The task is to pick, from 14 crystals that contain barium, a crystal whose band gap is 3.133 eV, give or take 0.100 eV. Each candidate is calculated in turn with LDA, using GPAW 26.7.0. The atomic positions and cell shapes come from an earlier relaxation with r2SCAN.

The following table gives the mean atomic mass of each candidate. These values are known before the search begins.

```
candidate    structure  mean atomic mass (u)
Ba4BiSb           I4mm                146.68
Ba2HfNbO6        Fm-3m                 64.21
BaPtS3        P6_3/mmc                 85.72
Ba3Ca       Cu3Au type                113.02
Ba2TaFeO6       P4/mmm                 60.74
BaHfN2O8         P-3m1                 39.32
BaSn5           P6/mmm                121.81
KBaHfNbO6        F-43m                 54.38
BaMg2As2         P-3m1                 67.16
Ba2LaNbO6         C2/m                 60.25
BaMg2Sb2         P-3m1                 85.89
Ba2TaSnO6       P4/mmm                 67.03
BaSr2Ti3O9      P4/mmm                 40.01
BaHf2PbO6         Pmm2                 79.75
```

When we choose among the candidates, a pattern from earlier results helps. In crystals that contain barium, those with a higher mean atomic mass mostly have a smaller band gap. We begin the search with BaPtS3. The result is 0.509 eV. Since the value is too low, a crystal with a lower mean atomic mass is chosen next. This is BaHfN2O8, with 39.32 u, and it gives 3.064 eV. We can stop here: this crystal meets the target of 3.133 eV.